GeS (rock salt): setting the density by pressure

We want to know at what pressure the density of GeS (rock salt) comes to 4.740 g/cm³, give or take 0.040 g/cm³. To find out, we run SCAN in GPAW. Calculations are limited to this set: 0, 5, 10 and 15 GPa.

The first setting is 0 GPa, which gives 4.452 g/cm³. A value that is too low has to be corrected, and because pressure raises the density, the correction means going to 10 GPa. That run gives 4.988 g/cm³. The linear estimate from the last two runs is about 5.4 GPa. At 5 GPa, the nearest available setting, we get 4.741 g/cm³. That falls within the tolerance, so the search is finished.